At which share of As replaced by P does the shear modulus of GaAs (zinc blende) come to 50.12 GPa, within a tolerance of 0.40 GPa? This is established through calculations with PBE+D3(BJ) using GPAW. For this purpose, computations are limited to the values 0, 25, 50, 75 and 100 %.

The first run, at 0 %, gives 41.39 GPa.
At the limit of the range the value obtained was lower than required. The search therefore moves inward to 25 %, for which the calculation gives 43.46 GPa.
The last step went in the right direction but not far enough. The next run is therefore made at 50 %, further along, and gives 45.65 GPa.
Although the previous step moved toward the target, it fell short. The search continues further at 75 %, which yields 47.95 GPa.
Drawing a straight line through the two most recent runs gives an estimate of about 99 %. Of the available settings, 100 % lies nearest, and the run there gives 50.29 GPa.
This value lies within the tolerance, and the search concludes.